Finding the strain along [001] under uniaxial stress that gives Na2Bi2SeS3 (Imm2) a chosen mean nearest-neighbour distance

The strain along [001] under uniaxial stress is varied until the mean nearest-neighbour distance of Na2Bi2SeS3 (Imm2) comes to 2.8409 Å, within 0.0002 Å. The runs use PBE in VASP. Only -1.6, -0.8, 0, +0.8 and +1.6 % are possible as settings for the runs.

The search starts at 0 %. The result is 2.8384 Å. So far the result is too low. It is known that stretching a crystal usually moves its atoms apart. This points to +0.8 % as the next setting, which gives 2.8410 Å. This is within the tolerance. The search is complete. An interpolation between the runs puts exactly 2.8409 Å at about +0.769 %.